# Search of crystals that contain barium for a crystal of given elastic constant C12

I search 11 crystals that contain barium for an elastic constant C12 of 38.87 GPa ± 2.00 GPa, calculating one candidate after another with PBEsol in VASP. Earlier calculations supply the following mean nearest-neighbour distances for the candidates.

| candidate | mean nearest-neighbour distance (Å) |
|---|---|
| BaMgC2O6 (R-3m) | 1.53 |
| BaSnS2 (R-3m) | 3.01 |
| Ba2SbI (P3m1) | 3.42 |
| BaAuAs (P6_3/mmc) | 2.89 |
| BaMoP2O8 (P-3m1) | 1.69 |
| BaSrMn2F12 (R-3m) | 1.92 |
| BaICl (half-Heusler) | 3.38 |
| Ba2CuBrO2 (R-3m) | 2.32 |
| KBa2BrO6 (Fm-3m) | 2.09 |
| BaSr2Ti3O9 (P-3m1) | 2.12 |
| BaAlSiH (P3m1) | 2.14 |

Within crystals that contain barium, earlier results link a larger mean nearest-neighbour distance to a lower elastic constant C12 in most cases. I let this steer the search.

1. Starting with BaMgC2O6, I obtain 65.86 GPa.
2. Too high. I pick BaAlSiH, with a larger mean nearest-neighbour distance of 2.14 Å, and get 33.46 GPa.
3. The linear estimate from the last two runs is a mean nearest-neighbour distance near 2.04 Å. The closest remaining candidate is KBa2BrO6, at 2.09 Å. It gives 39.52 GPa.

That puts it within the tolerance of the target, so this is the crystal sought, found after three runs.